Among 12 crystals of space group Cm, the aim was a transverse speed of sound of 4.336 km/s to within 0.100 km/s. Each candidate was calculated in turn with r2SCAN in the unnamed code. From earlier calculations, the candidates had the following values of volume per atom:

```
candidate	volume per atom (Å³)
TaAgPt3	15.9
Si7Ge4C	19.1
Si10GeC	18.6
Si7Ge4Sn	22.0
ZnCd2HgTe4	33.5
W2P3N	14.6
AlInP2	23.0
HgCdTe2	35.4
GaCdCuS3	20.7
VMoSiGe3	14.3
ZrHf3Si8	16.3
ZnHg2Te2S	29.7
```

We relied on a trend seen earlier for crystals of space group Cm, where those with a larger volume per atom mostly had a lower transverse speed of sound.

The first candidate was GaCdCuS3, with a transverse speed of sound of 2.449 km/s.

This was too low, so the next candidate had a smaller volume per atom: VMoSiGe3, at 14.3 Å³. It gave 4.283 km/s.

That matched the target of 4.336 km/s, so the search stopped after two runs.